**Exercise: finding a target volume per atom among crystals of space group P-3m1**

The task is to find, among 14 crystals of space group P-3m1, one with a volume per atom of 31.205 Å³ within 0.800 Å³. Candidates are calculated one after another using WC in SIESTA 5.4.2. Each candidate is listed below together with its mean atomic mass, which is known in advance.

```
candidate   mean atomic mass (u)
CaMg2Sb2                      66
La2O3                         65
Sr3HfNb2O9                    51
Cr4Sn2CN                      59
Cd3Te2S                      104
K3I2Br                        75
KBa2Ta3O9                     67
HfTa2C3                       96
HgPb2Te3                     166
Mg3SeO2                       31
Li2AgF3                       30
NaLiCu2Te2                    69
Zr2TiN3                       45
Na3I2Br                       67
```

For crystals of space group P-3m1, previous calculations suggest that the mean atomic mass and the volume per atom tend to rise together. We choose the next candidate on that basis.

1. For Cd3Te2S, the first candidate, the calculated volume per atom is 24.699 Å³.
2. The result is below the target, so we move to a crystal with a higher mean atomic mass. We choose HgPb2Te3 (166 u), which gives 31.514 Å³.

That is within the tolerance, so the search ends here after two runs.